The aim is to find the biaxial strain in the (001) plane that brings the volume per atom of SiGeSn2 (Pmm2) to 28.062 Å³ within 0.070 Å³. We calculate this with PBEsol in VASP. We compute this quantity only at -1.5, 0, +1.5 and +3 %.

The search begins at +3 %, which yields 28.457 Å³. The value so far is too high. Since stretching a crystal usually gives it more volume, the next run uses 0 %, which gives 27.597 Å³. From a linear estimate, the target lies at about +1.6 %. The nearest setting we can use is +1.5 %, and it yields 28.042 Å³. This run satisfies the tolerance and completes the search.